The aim is to find the biaxial strain in the (001) plane at which Bi2S3 (Pnma) has a volume per atom of 23.9 Å³ (tolerance 0.1 Å³). Calculations were run with PBE+D3(BJ) in Quantum ESPRESSO 7.5. The available settings are limited to -2.4, -1.2, 0, +1.2 and +2.4 %.

The search begins at 0 %, which yields 24.2 Å³. The value so far is too high. Since stretching a crystal usually gives it more volume, the next run used -2.4 %, which gave 23.5 Å³. From a linear estimate the target should lie at roughly -1.0 %. The run is made at -1.2 %, the closest available setting, and returns 23.9 Å³. The result falls within the tolerance, which completes the search.